I used PBE+D3(BJ) in Quantum ESPRESSO 7.5 to find which of 12 crystals of three elements reaches an effective electron mass of 0.731 mₑ. The tolerance was 0.020 mₑ, and each run covered one candidate. I took structures that had already been relaxed with PBEsol.

Here is the minimum direct gap of each candidate, taken from earlier calculations.

```
candidate	minimum direct gap (eV)
Si3GeO8 (P2/m)	3.92
K4HF3 (P4/mmm)	4.37
CuAg3S2 (Ibam)	1.35
B2PN (P-4m2)	0.43
MgZnO2 (Pmn2_1)	1.91
SiSnS4 (I-4)	2.24
BaSrO4 (Pmn2_1)	2.91
Cs2HgTe2 (Pbam)	1.82
Zn8Se3S5 (P3m1)	1.58
Al2GaP3 (P3m1)	2.10
Si3Ge3N8 (R3)	3.02
NaLi2F3 (Immm)	7.66
```

I went by a trend seen in earlier results for crystals of three elements. Those with a larger minimum direct gap mostly have a larger effective electron mass.

The first candidate is Zn8Se3S5. Its effective electron mass comes out as 0.150 mₑ.

That is too low. So the next candidate has a larger minimum direct gap: K4HF3, at 4.37 eV. It gives 0.647 mₑ.

Too low, so I picked NaLi2F3, whose minimum direct gap is larger at 7.66 eV. Its result is 0.724 mₑ.

This is the one. The search among the crystals stops here.